Finding the share of Si replaced by Ge that gives Si3SnO8 (P2/m) the wanted volume per atom

We want the share of Si replaced by Ge at which Si3SnO8 (P2/m) has a volume per atom of 10.0 Å³, within 0.1 Å³. The calculations for this are done with SevenNet-0 in SevenNet. Only the settings 0, 33.3, 66.7 and 100 % can be used for the runs, so we have to pick from this list.

The first run, at 33.3 %, gives 9.5 Å³. We are below the target, and one run is not enough to know the direction. So the next run is at 0 %, and it gives 9.1 Å³. A linear estimate based on the last two runs points to about 75 %. At 66.7 %, the nearest available setting, the result is 10.0 Å³. This result is within the tolerance, and we are done after three runs.